The task is to find, among 10 films that contain chromium, a crystal with a maximum atomic spin moment of 3.3 μB to within 0.1 μB. Each candidate is calculated in turn with PBEsol in VASP.

Values of the mean nearest-neighbour distance from earlier calculations are available for all candidates and appear in the table that follows.

```
candidate	crystal structure	film	mean nearest-neighbour distance (Å)
CrSb2(010)	Pnnm	13.5 Å	2.6760
CrSb(11-20)	NiAs type	5.9 Å	2.6597
CrGe(001)	P2_13	4.7 Å	2.2618
Ti2CrN3(001)	Immm	13.2 Å	2.0293
Cr2SbAs(100)	Pmn2_1	3.6 Å	2.4590
CrWSn4(0001)	–	10 Å, W at the surface	2.7740
CrCuSe2(11-20)	R3m	3.7 Å	2.3501
Nb2CrFe(110)	P4/mmm	8.6 Å	2.5448
CrCo2Si(110)	Heusler	7.9 Å	2.3271
CrSnO4(100)	Cmmm	13.0 Å	1.9004
```

Among films that contain chromium, a larger mean nearest-neighbour distance has mostly gone with a larger maximum atomic spin moment in earlier results, which helped direct the search.

The search starts with CrCuSe2(11-20), for which the maximum atomic spin moment is 3.0 μB.

To raise the result, we choose a crystal with a larger mean nearest-neighbour distance, Cr2SbAs(100) at 2.4590 Å, which gives 2.7 μB.

Against the rule of thumb, the step to Cr2SbAs(100) moved the result away from the target. The mean nearest-neighbour distance is therefore not all that matters, and we carry on. With the result too low, the search moves to CrSb(11-20), whose mean nearest-neighbour distance of 2.6597 Å is larger, and obtains 3.3 μB.

This crystal therefore meets the target of 3.3 μB, which completes the search after three runs.